Calculations with PET-MAD-S 1.6 in UPET 0.3.1 are used to locate the strain along [0001] under uniaxial stress at which Sc6CoTe2 (P-62m) has a volume per atom of 21.452 Å³, within 0.006 Å³. Calculations are available only at -1.5, -1, -0.5 and 0 %.

The initial run is made at 0 % and gives 21.582 Å³. It is known that stretching a crystal usually gives it more volume. Given a result that is too high, the search continued with -1 %, which gave 21.502 Å³. A linear estimate from the last two runs places the target near -1.62 %. The closest setting that can be used is -1.5 %, and it yields 21.453 Å³. The value falls within the tolerance, which ends the search after three runs.